A formation energy of -2.56 eV/atom, within 0.04 eV/atom, is sought among 13 crystals that contain niobium, calculating the candidates one by one with PBE in GPAW 26.7.0.

The table gives the known mean atomic mass of each candidate.

```
candidate          mean atomic mass (u)
NbMoSi (P-62m)                       72
ScNbC2 (P4/mmm)                      40
Ta2NbAl9 (Fmmm)                      58
Ta3NbV2N6 (P3)                       68
KScNb2O6 (Amm2)                      37
TaNbMn2Ru4 (R-3m)                    99
NbMo2 (CdI2 type)                    95
Hf2TaNbC4 (Imm2)                     85
TaNb3Ge2Se2 (C2)                     95
ScNbTe3 (R-3)                       104
TaNbMnMo3 (R3m)                     103
TaNbBi2 (Imm2)                      173
TaNbRe2 (P2/m)                      162
```

Earlier results for crystals that contain niobium show that those with a higher mean atomic mass mostly have a higher formation energy. The choice of candidate follows this rule.

Starting with NbMo2, the result is -0.08 eV/atom.

Too high. Moving to a lower mean atomic mass, the next candidate is KScNb2O6 (37 u), which gives -2.56 eV/atom.

The result meets the target of -2.56 eV/atom within the tolerance, so this is the crystal sought.